Which of 15 crystals that contain germanium reaches a longitudinal speed of sound of 3.9 km/s, to within 0.1 km/s? Candidates are calculated in turn with PET-MAD-S 1.6 in UPET 0.3.1.

Earlier calculations provide the volume per atom of all candidates, as summarized below.

\begin{tabular}{lrr}
\hline
candidate & structure & volume per atom (Å³) \\
\hline
Si4Ge7Sn3 & R3m & 24.46 \\
ZnCu2GeTeSe3 & P1 & 23.13 \\
GaPt6SiGe & P-6 & 15.09 \\
Si5Ge7 & Pm & 21.64 \\
W2SiGe3 & Amm2 & 14.59 \\
Si12GeSn & R3m & 21.25 \\
Zr3TaSi3Ge & Pm & 17.19 \\
W2MoSi5Ge & Cm & 13.59 \\
Ge2SnPb & Pm & 30.46 \\
Ta2W2Si5Ge3 & Pm & 14.46 \\
BeAg2GeS4 & I-42m & 19.76 \\
CuAg3Ge4P4S4 & R3m & 20.91 \\
Si3Ge5 & P-43m & 21.76 \\
VWGe4 & C2/m & 14.70 \\
SiGe7 & P-43m & 22.54 \\
\hline
\end{tabular}

For crystals that contain germanium, earlier results link a larger volume per atom with a lower longitudinal speed of sound in most cases, which indicates where to look next.

1. W2MoSi5Ge comes first and gives 6.7 km/s.
2. A value that is too high calls for a larger volume per atom, so Si4Ge7Sn3, whose volume per atom is 24.46 Å³, is calculated next, giving 4.8 km/s.
3. The last two results, taken along a straight line, suggest a volume per atom of roughly 29.61 Å³. Among the candidates left, Ge2SnPb with 30.46 Å³ is the closest match and gives 3.4 km/s.

After three runs, the search stops short of its aim. The accumulated results and the guiding rule place the volume per atom of the wanted crystal between 24.46 Å³ and 30.46 Å³. None of the remaining candidates lies in that interval, and the nearest value obtained was 3.4 km/s, for Ge2SnPb.